Target: a change in volume per atom of 1.27 %, within 0.10 %. Candidates: 9 point defects in crystals that contain selenium. Method: r2SCAN in the unnamed plane-wave code, one candidate per run. For each candidate, the distance to the site's neighbours from earlier calculations is as follows:

| candidate | crystal structure | defect | mean distance to neighbours (Å) |
|---|---|---|---|
| Mg4ZnHgSe2S4 | Cm | I-doped, cell of 24 atoms | 2.9073 |
| GaCuHg2Se4 | I-4 | Sn-doped, cell of 40 atoms | 2.6436 |
| BeAg2SnSe4 | I-4 | Cl-doped, cell of 32 atoms | 2.0064 |
| MgCu3Se2S2 | P3m1 | Ga-doped, cell of 32 atoms | 2.2936 |
| Cd2HgTe2Se | Imm2 | Sb-doped, cell of 30 atoms | 2.7349 |
| Cd3SeS2 | I-4m2 | P-doped, cell of 30 atoms | 2.5163 |
| Mg4CdTe4Se | R-3m | 6.25% Sb | 3.0444 |
| GaAgSe2 | I-42d | Sb-doped, cell of 40 atoms | 2.6424 |
| Ag3SeNO3 | R3c | Ge-doped, cell of 32 atoms | 1.7842 |

In earlier results for point defects in crystals that contain selenium, those with a larger distance to the site's neighbours mostly have a larger change in volume per atom. The choice of candidate follows this trend.

1. For Ge-doped Ag3SeNO3, the first candidate, the change in volume per atom comes out as −2.90 %.
2. Since the result lies below the target, Sb-doped GaAgSe2 comes next, with a larger distance to the site's neighbours of 2.6424 Å. Its value is 0.94 %.
3. Linear estimate: a distance to the site's neighbours of about 2.7162 Å. Nearest remaining candidate: Sb-doped Cd2HgTe2Se, at 2.7349 Å, giving −0.24 %.
4. The result for Sb-doped Cd2HgTe2Se moved away from the target, against the rule of thumb, so the distance to the site's neighbours is not all that counts. The search goes on. A larger distance to the site's neighbours should raise the result, so Mg4CdTe4Se with 6.25% Sb (3.0444 Å) follows and gives 1.26 %.

This crystal is the one sought, and the search ends.